This search looks for the biaxial strain in its plane that brings the minimum optical phonon frequency of ZrBrN (single layer) to 33.15 cm⁻¹, to within 0.40 cm⁻¹, using SevenNet-l3i5+D3(BJ) calculations in SevenNet 0.13.0. Only the settings -2, -1, 0, +1 and +2 % are supported for runs.

The first run, at 0 %, gives 36.65 cm⁻¹. Too high, but a single run cannot show which way to move. The second run, at +2 %, yields 39.44 cm⁻¹. From the last two runs, a linear estimate places the target at about -2.5 %. At -2 %, the nearest setting available, the result is 30.81 cm⁻¹. The last two runs define a straight line that meets the target at about -0.9 %. The nearest possible setting, -1 %, yields 33.17 cm⁻¹. This is within the tolerance of the target, and the search ends after four runs.